Search of crystals of space group I-42m that contain oxygen for a set value of elastic constant C11

Among 9 crystals of space group I-42m that contain oxygen, one with an elastic constant C11 of 219 GPa is wanted, to within 7 GPa. The elastic constant C11 is obtained for each candidate in turn with MACE-MPA-0, using MACE. Previous calculations give the formation energy for each of the candidates. These values are set out in the table that follows.

| candidate | formation energy (eV/atom) |
|---|---|
| Zr2HfTaO8 | -3.3570 |
| Zr2GeSnO8 | -2.6103 |
| Zr2HfNbO8 | -3.3006 |
| ZrSi2GeO8 | -2.4230 |
| HfTiNb2O8 | -2.9465 |
| Be3CdO4 | -2.2293 |
| CaZn3O4 | -1.8974 |
| Be3HgO4 | -1.9895 |
| ZrHf2NbO8 | -3.3563 |

Among crystals of space group I-42m that contain oxygen, a higher formation energy has mostly gone with a lower elastic constant C11 in earlier results, and the choice of candidates is guided by this.

The first calculation, for Be3CdO4, yields 248 GPa.

This is too high, so the next candidate has a higher formation energy: Be3HgO4, with -1.9895 eV/atom. It gives 221 GPa.

This is the crystal sought, as its value is close enough to 219 GPa.